Which of 12 crystals that contain barium has a band gap of 2.267 eV, within 0.100 eV? We calculate the band gap with rev-vdW-DF2 in CP2K, one candidate at a time. The structures used here come from an earlier relaxation with r2SCAN, not with the method of the present calculations.

The table below lists the mean atomic mass of each candidate, which is already known.

| candidate | mean atomic mass (u) |
|---|---|
| BaRh2Ge2 (I4/mmm) | 97.68 |
| BaTiAg2S4 (I222) | 66.15 |
| Ba3NaN (P6_3/mmc) | 89.80 |
| Ba2ZrSnO6 (Fm-3m) | 58.06 |
| BaRh2Bi2 (I4/mmm) | 152.22 |
| Ba4ZrHf3S12 (P-1) | 78.04 |
| BaHfS3 (Pnma) | 82.40 |
| BaRh2Sb2 (I4/mmm) | 117.33 |
| BaZrS3 (Pnma) | 64.95 |
| BaIn2AuGe (I4mm) | 127.31 |
| Ba2ZrHfO6 (Fm-3m) | 64.04 |
| BaAu5 (P6/mmm) | 187.03 |

The choice of candidate is guided by earlier results for crystals that contain barium, in which a higher mean atomic mass mostly came with a smaller band gap. We begin with Ba3NaN. Its band gap comes out as 0.000 eV. Since the result is below the target, we look for a lower mean atomic mass. Ba2ZrSnO6, at 58.06 u, gives 4.012 eV. The linear estimate from the last two results is a mean atomic mass of about 71.87 u. The closest remaining candidate is BaTiAg2S4, with 66.15 u, and it yields 0.349 eV. Too low. The next choice is Ba2ZrHfO6, with a lower mean atomic mass of 64.04 u, and it yields 3.316 eV. Too high. The next choice is BaZrS3, with a higher mean atomic mass of 64.95 u, and it yields 0.985 eV. After five runs, the search ends without a match. From the results so far and the rule that guided the search, the crystal we are looking for should have a mean atomic mass between 64.04 u and 64.95 u. However, none of the untried candidates falls in that range. The closest result was that of Ba2ZrHfO6, at 3.316 eV.